## Selection of a candidate from films with (110) faces on the basis of ionisation energy

The aim of this search is to identify, among 10 films with (110) faces, one whose ionisation energy equals 4.459 eV to within 0.200 eV. Each candidate was calculated individually with CP2K 2026.2 at the PBE level. The atomic positions and cell parameters used were those obtained from a previous PBEsol relaxation.

The table below gives the band gap of each candidate, taken from earlier calculations.

| candidate | crystal structure | film | band gap (eV) |
|---|---|---|---|
| YAl2N3(110) | Cmc2_1 | 5.0 Å | 1.78 |
| InSb(110) | zinc blende | 9.2 Å | 0.74 |
| Pb5TeS4(110) | I4/m | 13.4 Å | 0.82 |
| NaI(110) | rock salt | 4.5 Å | 3.50 |
| NaLiCl2(110) | P4/mmm | 10.7 Å | 5.45 |
| Mg2P2O7(110) | C2/m | 10.0 Å | 4.87 |
| MgSiN2(110) | I-42d | 9.8 Å | 2.68 |
| YSc4N5(110) | I4/m | 5.1 Å | 1.14 |
| SiGeO4(110) | I4_1md | 6.5 Å | 3.01 |
| Rb2NiF6(110) | Fm-3m | 8.9 Å | 1.51 |

The choice of the next candidate draws on earlier results for films with (110) faces, in which a larger band gap was mostly accompanied by a higher ionisation energy. The first calculation, for NaLiCl2(110), yields an ionisation energy of 6.799 eV. Since the result is too high, a candidate with a smaller band gap was selected, namely SiGeO4(110) (3.01 eV), which gives 8.463 eV. Contrary to the expected trend, SiGeO4(110) moves the result away from the target, so the band gap cannot be the sole guide. As the result exceeds the target, we turned to InSb(110), whose band gap is smaller (0.74 eV). The calculated value is 4.512 eV. This is the crystal sought, identified after three runs.